We want to find the pressure at which Al2O3 (R-3c) has a band gap of 6.21 eV, allowing a tolerance of 0.01 eV. The calculations use PBE in FLEUR MaX-R8.1. These calculations start from structures that had previously been relaxed with PBEsol. The available settings for this search are 0, 1.5, 3, 4.5 and 6 GPa, so the answer has to be taken from these alone.

The initial setting is 4.5 GPa, and it gives 6.35 eV. That result is too high. To see which direction lowers it, a second run is made at 3 GPa, giving 6.28 eV.

From a straight line through the latest two values, the target falls at roughly 1.5 GPa. Running the nearest setting, 1.5 GPa, gives 6.21 eV. This is within the tolerance of the target, so the search ends here.